For MgZnF4 (Cmmm), we search for the biaxial strain in the (001) plane that yields a minimum direct gap of 8.88 eV, allowing a deviation of 0.01 eV. Each trial is a calculation with G0W0@LDA in ABINIT 10.8.3. Before these calculations, the crystal structures had been relaxed with a different method, namely PBE. The calculations, however, can only be carried out at -2, -1, 0, +1 and +2 %, and at no other settings.

At 0 %, the initial run gives a value of 9.04 eV. The value so far lies above the target. Since one run cannot show the direction to go, we try +1 % next and obtain 8.96 eV. If the last two results are joined by a straight line, the target falls at about +2.0 %. The closest setting on offer is +2 %, which gives 8.88 eV. This meets the target of 8.88 eV within the tolerance, and so the search is finished.

The following table brings together all of these runs and keeps them in the order in which they were made.

\begin{tabular}{lr}
\hline
strain (\%) & minimum direct gap (eV) \\
\hline
0 & 9.04 \\
1 & 8.96 \\
2 & 8.88 \\
\hline
\end{tabular}